**The strain along [001] under uniaxial stress at which Ge (diamond) reaches a target volume per atom**

We look for the strain along [001] under uniaxial stress that brings the volume per atom of Ge (diamond) to 24.515 Å³ within 0.010 Å³, calculating with revPBE in GPAW 26.7.0. Calculations are available only at the following settings: 0, +0.5, +1 and +1.5 %.

Starting at 0 %, the result is 24.422 Å³. The present result is too low, and stretching a crystal usually gives it more volume. This points to +1 % as the next setting. There the value comes out at 24.543 Å³. Since the results at 0 % and +1 % bracket the target, +0.5 % is chosen in between and yields 24.479 Å³. The target of 24.515 Å³ is bracketed by the neighbouring settings +0.5 % and +1 %, but it is reached by neither of them within the tolerance. The smaller deviation belongs to +1 %, with 24.543 Å³. Drawing a straight line between the two results, the target would lie at about +0.78 %.